Out of 15 crystals that contain gadolinium, I want one whose maximum zone-centre phonon frequency without LO shift comes to 447 cm⁻¹ within 10 cm⁻¹. The calculations use PET-OMat-S in UPET, and I do them for one candidate at a time. The table below lists the volume per atom of each candidate from earlier calculations.

| candidate | structure | volume per atom (Å³) |
|---|---|---|
| Ca3Gd2Mg3 | R-3m | 32.30 |
| GdGa2Fe | Cmmm | 19.21 |
| GdMgCo4 | F-43m | 14.45 |
| Gd3SbC | Pm-3m | 24.05 |
| LaGdPd4 | F-43m | 19.83 |
| LaGdH6 | R-3m | 9.96 |
| GdIr3 | R-3m | 17.99 |
| GdScIr4 | F-43m | 17.65 |
| GdNi2Si3 | P6/mmm | 14.32 |
| KGdIr2Se6 | P4/mmm | 23.83 |
| GdYGe2 | Amm2 | 23.47 |
| GdTaP2Cl2 | R-3m | 22.16 |
| GdYAs2 | R-3m | 25.24 |
| NaGdO2 | I4_1/amd | 14.51 |
| GdNi2Ge2 | I4/mmm | 16.45 |

Earlier results for crystals that contain gadolinium show that those with a larger volume per atom mostly have a lower maximum zone-centre phonon frequency without LO shift. This relation guides the choice among the candidates. For GdGa2Fe, the first candidate, I get 293 cm⁻¹. Since the result is below the target, I picked a crystal with a smaller volume per atom: NaGdO2, at 14.51 Å³. It gives 391 cm⁻¹. A straight line through the last two results puts the target at a volume per atom of about 11.82 Å³. Of the remaining candidates, LaGdH6 comes nearest (9.96 Å³), and it gives 1118 cm⁻¹. A straight line through the last two points gives a target volume per atom of roughly 14.16 Å³. Among those left, GdNi2Si3 is closest at 14.32 Å³, and its result is 441 cm⁻¹. The result meets the target value 447 cm⁻¹, so this is the crystal I was looking for.